## Identifying, among crystals of space group P3m1, a crystal of given band gap

Which of 14 crystals of space group P3m1 has a band gap of 1.71 eV, within 0.09 eV, is determined by calculating the band gap of one candidate at a time with LDA in ABINIT 10.8.3. Before these calculations, all structures were relaxed with PBE. The table below gives the known mean atomic mass of every candidate.

```
candidate,mean atomic mass (u)
YScGaN3,40.93
SiC,20.05
Al3SbAsP,51.43
TaC,96.48
AlBN2,16.45
Al2GaSbN4,37.68
SiSn7,107.38
GaInSbP,84.32
TiSiC2,24.99
Al3Ga2BSb6,80.15
ZrSiC2,35.83
NbW2CN2,83.44
YGaN2,46.66
BaSr2Ti3O9,40.01
```

Among crystals of space group P3m1, a higher mean atomic mass has in earlier results mostly gone with a smaller band gap, and the choice is made accordingly. For the first candidate, YScGaN3, the band gap comes out as 0.76 eV. As the result lies below the target, AlBN2 is chosen next for its lower mean atomic mass of 16.45 u. It yields 4.12 eV. A straight line through the last two results places the target at a mean atomic mass of about 34.01 u. Of the remaining candidates, ZrSiC2 comes closest, at 35.83 u, and gives 0.71 eV. A linear estimate from the last two results puts the target near a mean atomic mass of 30.15 u. The nearest remaining candidate is TiSiC2 (24.99 u), which yields 0.89 eV. This is below the target, so a crystal with a lower mean atomic mass is taken next: SiC, with a mean atomic mass of 20.05 u. It gives 1.72 eV. The target of 1.71 eV is met by SiC, which gives 1.72 eV.